## The lattice parameter a of SiC (wurtzite) as the share of C replaced by N is varied

We sought the share of C replaced by N at which the lattice parameter a of SiC (wurtzite) reaches 3.0691 Å, within 0.0005 Å. The lattice parameter a was calculated with PET-OMat-S in UPET 0.3.1. Only 0, 5.56, 12.5 and 25 % are available as settings for the runs.

A first calculation at 12.5 % yields 3.0704 Å. Too high. The next run, at 0 %, shows which way to go: it gives 3.0927 Å. The value moved away from the target. The next run, at 25 % on the other side, gives 3.0691 Å. This meets the target within the tolerance. The search required three runs.